**Biaxial strain in the (0001) plane required for a target density in TaWSe2S2 (P3m1)**

Goal: a density of 7.99 g/cm³ for TaWSe2S2 (P3m1), within 0.01 g/cm³, set by biaxial strain in the (0001) plane. All runs are r2SCAN+D3(BJ) calculations in VASP. Runs are possible only at -0.5, 0, +0.5 and +1 %.

Starting at 0 % gives 8.13 g/cm³. The value is too high. Since stretching a crystal usually lowers its density, the next run uses +1 %, which gives 7.99 g/cm³. The target is met within the tolerance, which ends the search.